At which biaxial strain in the (0001) plane does the density of Ca3BBr3N2 (R32) reach 2.940 g/cm³, within 0.006 g/cm³? Calculations with PBEsol in VASP 6.6.1 answer this. Calculations can be done at 0, +1, +2 and +3 % and at no other setting.

The first run, at 0 %, gives 3.048 g/cm³.

It is known that stretching a crystal usually lowers its density. With the current value too high, the search continues at +2 %, which yields 2.974 g/cm³.

A straight line through the two latest results crosses the target near +2.9 %. The closest available setting is +3 %, and it yields 2.937 g/cm³.

The result lies close enough to 2.940 g/cm³, so the search stops after three runs.